Finding the strain along [001] under uniaxial stress that gives Fe3CoB4 (Pm) a chosen maximum atomic spin moment

At which strain along [001] under uniaxial stress does the maximum atomic spin moment of Fe3CoB4 (Pm) come to 1.35 μB, within 0.01 μB? We determine this with PBE in Quantum ESPRESSO. The available settings are -2, -1, 0, +1 and +2 %, and no others.

We start at 0 % and obtain 1.30 μB.
Since the result is too low and one run does not fix the direction, a second run follows at +1 %. It gives 1.33 μB.
Drawing a straight line through the last two results, we expect the target at about +1.7 %. The nearest setting, +2 %, yields 1.36 μB.
The result meets the target within the tolerance, and the search stops after three runs.